## Searching crystals of space group P2 for a target band gap

One candidate at a time, r2SCAN calculations in VASP give the band gap of 9 crystals of space group P2, with the aim of reaching 3.0 eV within 0.1 eV. The following table lists the formation energy of each candidate, taken from earlier calculations.

<table>
<tr><th>candidate</th><th>formation energy (eV/atom)</th></tr>
<tr><td>In8As5P3</td><td>-0.382</td></tr>
<tr><td>SiGePbO6</td><td>-1.743</td></tr>
<tr><td>TiVMoSi6</td><td>-0.470</td></tr>
<tr><td>HfTiSi2O8</td><td>-3.128</td></tr>
<tr><td>HfGe2SnO8</td><td>-2.298</td></tr>
<tr><td>LuYTaNbO8</td><td>-3.537</td></tr>
<tr><td>TiTaNbSi6</td><td>-0.512</td></tr>
<tr><td>AgAu2PdSn16</td><td>0.012</td></tr>
<tr><td>TiTaVSi6</td><td>-0.470</td></tr>
</table>

Since earlier results for crystals of space group P2 show that those with a higher formation energy mostly have a smaller band gap, the formation energy of each candidate offered a guide to where its band gap would lie. The first candidate is TiTaVSi6, and its band gap comes out as 0.0 eV. This is too low, so a crystal with a lower formation energy is next: HfTiSi2O8, whose formation energy is -3.128 eV/atom. It gives 3.0 eV. This is the crystal sought, since its result meets the target of 3.0 eV.